Using VASP at the r2SCAN level, we search for the pressure that brings the density of Si2SnO6 (C2) to 3.69 g/cm³ within 0.03 g/cm³. Runs are available at 0, 1.5, 3 and 6 GPa and at no intermediate values.

At 0 GPa, the initial calculation yields 3.56 g/cm³. The value so far is too low. Since pressure raises the density, the next run uses 1.5 GPa and gives 3.71 g/cm³. The result agrees with the target of 3.69 g/cm³ within the tolerance, and the search is complete. By interpolation, a value of exactly 3.69 g/cm³ lies at about 1.30 GPa.